Which of 12 crystals that contain cadmium has a mean nearest-neighbour distance of 2.24 Å, within 0.02 Å? The mean nearest-neighbour distance is calculated for one candidate at a time with MACE-MPA-0 in MACE.

The mean atomic mass of each candidate is known in advance and given below.

| candidate | structure | mean atomic mass (u) |
|---|---|---|
| Mg2ZnCdO4 | I4/mmm | 36.30 |
| NaGaCd2 | F-43m | 79.38 |
| ZnCdSe2 | I-42d | 83.93 |
| ZnCd3O4 | Cmmm | 58.33 |
| CdCoO2 | Pmmm | 50.84 |
| ZrCdSeC | P3m1 | 73.65 |
| Na2CdSnO4 | P-6m2 | 42.64 |
| MgCd2PbO4 | Amm2 | 65.04 |
| Mg3Cd2Hg5TeSeS8 | Pm | 88.19 |
| GaInCdO4 | R3m | 51.56 |
| MgCd3Se4 | P3m1 | 84.68 |
| YCd4SbS4 | P4/mmm | 78.85 |

In earlier results on crystals that contain cadmium, the mean nearest-neighbour distance was mostly larger for those with a higher mean atomic mass. This trend guides the choice. For MgCd3Se4, the first candidate, the calculated mean nearest-neighbour distance is 2.66 Å. The last result is above the target, so ZnCd3O4 follows, whose mean atomic mass of 58.33 u is lower. It yields 2.24 Å. This crystal is the one that was looked for, so the search ends after two runs.